At which strain along [0001] under uniaxial stress does CoPdSO (R3m) reach a transverse strain of 1.11 %, to within 0.10 %? This is settled by AM05 calculations run in SIESTA. Only -2.4, -1.2, +1.2 and +2.4 % are available as settings for the runs.

Starting point +2.4 % yields -0.89 %.

Result too low at this point. It is known that a crystal that is stretched in one direction usually shrinks across it. Following that, -1.2 % was tried and gave 0.52 %.

From the last two runs, a linear estimate gives roughly -2.7 %. The closest setting that can be run is -2.4 %, and it yields 1.11 %.

This meets the tolerance. Search finished.